Search over 11 bismuth-doped crystals for a substitution energy of 3.960 eV, within 0.300 eV. Method: PET-OMat-S. Program: UPET 0.3.1. One candidate per run. The distance to the site's neighbours of each candidate is known from earlier calculations. The table lists them.

| candidate | crystal structure | defect | mean distance to neighbours (Å) |
|---|---|---|---|
| CoNi2S4 | I4_1/amd | Bi-doped, cell of 28 atoms | 2.588 |
| MgHfIn2O6 | P-3m1 | Bi-doped, cell of 40 atoms | 2.433 |
| TiSeS | – | Bi-doped, sheet, cell of 36 atoms | 3.090 |
| Si3N4 | P6_3/m | Bi-doped, cell of 28 atoms | 2.125 |
| Si5C3 | Pm | Bi-doped, cell of 32 atoms | 2.261 |
| ZrHfO4 | Cmmm | Bi-doped, cell of 24 atoms | 2.247 |
| Cd2TeSe | P3m1 | Bi-doped, cell of 36 atoms | 2.833 |
| ZrSiO4 | I4_1/amd | Bi-doped, cell of 48 atoms | 2.063 |
| InN | wurtzite | Bi-doped, cell of 36 atoms | 2.342 |
| CdSnO3 | R32 | Bi-doped, cell of 30 atoms | 2.283 |
| In | bcc | Bi-doped, cell of 32 atoms | 3.375 |

For bismuth-doped crystals, earlier results indicate that the substitution energy is mostly lower where the distance to the site's neighbours is larger. The search uses this to decide which candidate to try.

The first candidate is Bi-doped CoNi2S4. Its substitution energy is 2.287 eV.

This is too low. The next candidate is Bi-doped InN, whose distance to the site's neighbours is smaller, at 2.342 Å. It gives 1.878 eV.

The result for Bi-doped InN moved away from the target, against the rule of thumb. So the distance to the site's neighbours is not all that counts. The search goes on. To raise the result, Bi-doped Si3N4, with a smaller distance to the site's neighbours of 2.125 Å, is calculated next: 8.002 eV.

A straight line through the last two results puts the target at a distance to the site's neighbours of about 2.268 Å. Of the candidates left, Bi-doped Si5C3 comes nearest, with 2.261 Å. It gives 4.064 eV.

This crystal meets the target. Done.